Goal: find the biaxial strain in the (0001) plane at which the effective electron mass of WMoS4 (P-6m2) is 0.516 mₑ, give or take 0.008 mₑ. The calculations are done with LDA (VWN) in FLEUR MaX-R8.1. All geometries were relaxed with PBE+D3(BJ) beforehand. Runs can only be done at the following settings: -2.4, -1.2, 0 and +2.4 %.

Our first run is at 0 %, with a result of 0.531 mₑ. That is too high, and from one run we cannot tell which way to go, so the second run is at −2.4 %. It gives 0.452 mₑ. We now know the target is somewhere between −2.4 % and 0 %. A run at −1.2 % gives 0.491 mₑ. Between the neighbouring settings −1.2 % and 0 %, the result passes 0.516 mₑ, but neither run is close enough to count. The best we have is 0 %, with 0.531 mₑ. If the result changed linearly between the two, the target would be reached at about −0.4 %.